A target band gap among crystals that contain gallium

Which of 13 crystals that contain gallium has a band gap of 2.631 eV, within 0.200 eV? We calculate the band gap for one candidate at a time with AM05 in SIESTA. All crystal structures had been relaxed with r2SCAN before these calculations. The mean atomic mass of every candidate is known in advance. It is listed below.

| candidate | structure | mean atomic mass (u) |
|---|---|---|
| TiGa5Cu2 | I4/mmm | 65 |
| GaAlP2 | Pmc2_1 | 40 |
| Ga6PN5 | P3m1 | 43 |
| Sc3ZnGaCdO8 | R3m | 36 |
| Mg2Al3GaO8 | R-3m | 23 |
| Ga2InAsP2 | Cc | 65 |
| AlGa2InP2N2 | P2 | 46 |
| GaN | wurtzite | 42 |
| AlGa2Sb3 | Cm | 89 |
| AlGa2Sb3 | Imm2 | 89 |
| Al3GaO6 | R3 | 25 |
| AlGa2InO6 | R3 | 38 |
| GaIn2Sb3 | Imm2 | 111 |

In crystals that contain gallium, a higher mean atomic mass tends to come with a smaller band gap. Earlier results show this, and it steers the next pick.

The first calculation, for TiGa5Cu2, gives a band gap of 0.000 eV. That is too low. So we take a crystal with a lower mean atomic mass: Mg2Al3GaO8, at 23 u. It gives 4.523 eV. The result exceeds the target, so a higher mean atomic mass is needed. AlGa2InP2N2 has 46 u and gives 0.000 eV. The last two results, joined by a straight line, point to a mean atomic mass of about 33 u. Nearest among the remaining crystals is Sc3ZnGaCdO8, with 36 u. Its result is 2.717 eV. Sc3ZnGaCdO8 meets the target with 2.717 eV, after four runs.